## Determination of the strain along [111] under uniaxial stress at which Cu (fcc) attains a target volume per atom

The aim was to find the strain along [111] under uniaxial stress for which the volume per atom of Cu (fcc) equals 11.39 Å³ to within 0.01 Å³. To this end, PBE+D3 calculations were run with VASP. Only the settings 0, +1, +2 and +3 % can be used for the runs.

The first run, at 0 %, gave 11.34 Å³. So far the result is too low. It is known that stretching a crystal usually gives it more volume. Accordingly, +1 % is chosen as the next setting, and 11.39 Å³ is obtained. The tolerance is met, and the search is concluded with two runs in total.